The question is which of 10 crystals of four elements has a band gap of 1.83 eV, within 0.20 eV. The band gap is calculated one candidate at a time with HSE06@PBE in GPAW 26.7.0. The geometries used here come from an earlier relaxation with PBE. The table below lists the mean atomic mass of each candidate, which is already known.

\begin{tabular}{lr}
\hline
candidate & mean atomic mass (u) \\
\hline
SrLi4Te2Br2 (P4/mmm) & 58.9 \\
ZrHf2SnSe8 (P1) & 99.9 \\
Li3PSe2S2 (P-42m) & 34.2 \\
LuYAl2O6 (I-42m) & 41.4 \\
CaYGaO4 (I4mm) & 37.5 \\
ZnCdSnO4 (Pmma) & 51.5 \\
Al5InWO12 (P1) & 32.9 \\
Mg2HgTe2Se (I-4m2) & 97.2 \\
Zn2SiSnN4 (I-4) & 41.7 \\
GaInP6O18 (P1) & 25.3 \\
\hline
\end{tabular}

The choice of candidates follows a trend seen in earlier results for crystals of four elements. In these, a higher mean atomic mass usually comes with a smaller band gap.

1. First, Li3PSe2S2 is calculated. The result is 2.88 eV.
2. This is too high. A crystal with a higher mean atomic mass is next: ZnCdSnO4, with 51.5 u. It gives 1.96 eV.

The tolerance is met by this crystal. The search took two runs in total.